Among 12 crystals with the rock-salt structure, we search for one whose Debye temperature equals 402.66 K to within 20.00 K. Each candidate is calculated in turn with SevenNet-0 in SevenNet 0.13.0. We start from the mean atomic mass of the candidates, which is known and listed here.

| candidate | mean atomic mass (u) |
|---|---|
| ScP | 38.0 |
| CdO | 64.2 |
| ScBi | 127.0 |
| GaN | 41.9 |
| RbF | 52.2 |
| SnS | 75.4 |
| ScN | 29.5 |
| ZrC | 51.6 |
| ScSb | 83.4 |
| ZrP | 61.1 |
| SnSe | 98.8 |
| ScAs | 59.9 |

Within crystals with the rock-salt structure, earlier results link a higher mean atomic mass to a lower Debye temperature in most cases, which offers a guide for the search.

1. The first candidate is SnSe, and its Debye temperature comes out as 199.78 K.
2. Being below the target, this result leads us to SnS, which has a lower mean atomic mass of 75.4 u. The calculation returns 220.08 K.
3. Since the value is too low, we move to a crystal with a lower mean atomic mass, namely ZrC at 51.6 u. Its result is 676.27 K.
4. Fitting a straight line to the last two results places the target at a mean atomic mass of about 65.9 u. Among those left, CdO with 64.2 u comes closest, and the calculation returns 332.47 K.
5. The last two results, joined by a straight line, point to a mean atomic mass of about 61.6 u. We take ZrP, whose mean atomic mass of 61.1 u is closest, and obtain 412.41 K.

Since this result falls within the tolerance, this is the crystal that was sought, found after five runs.